## The strain along [010] under uniaxial stress at which FeCoB (Cm) reaches a desired mean nearest-neighbour distance

To find where the mean nearest-neighbour distance of FeCoB (Cm) comes to 2.0985 Å, within 0.0005 Å, we vary the strain along [010] under uniaxial stress and calculate each setting with PBEsol in VASP 6.6.1. We can compute the crystal only at -1.6, -0.8, 0, +0.8 and +1.6 %.

The search opens at +0.8 % with a result of 2.0970 Å. The current value is too low. It is known that stretching a crystal usually moves its atoms apart, so the search shifts to +1.6 % and finds 2.0987 Å. That is within the tolerance, so the search stops here.